Using PBE in VASP 6.6.1, we calculate the density of 11 crystals that contain tellurium one by one until we find a value within 0.200 g/cm³ of 7.652 g/cm³.

The candidates and their known mean atomic mass are listed below.

```
candidate           mean atomic mass (u)
Mg4Te3S (P-4m2)                       64
Pb4Te3S (Pm-3m)                      155
Mg4TeSe3 (P-43m)                      58
Hg3Te2S (I-4m2)                      148
HgPbTeS (P3m1)                       142
CdHg4Te5 (I-4m2)                     155
NbBiTe2 (P-3m1)                      139
ZnTe (zinc blende)                    96
Hg6TeSe5 (P3m1)                      144
Cd2TeS (R-3m)                         96
NaCuTe (P4/nmm)                       71
```

Among crystals that contain tellurium, a higher mean atomic mass has mostly gone with a higher density in earlier results, and this guides which candidate to try next.

1. We start with Mg4Te3S. It gives 3.412 g/cm³.
2. To bring the value up toward the target, we try a higher mean atomic mass. Pb4Te3S, at 155 u, gives 7.714 g/cm³.

Done after two runs: Pb4Te3S comes out at 7.714 g/cm³, within tolerance.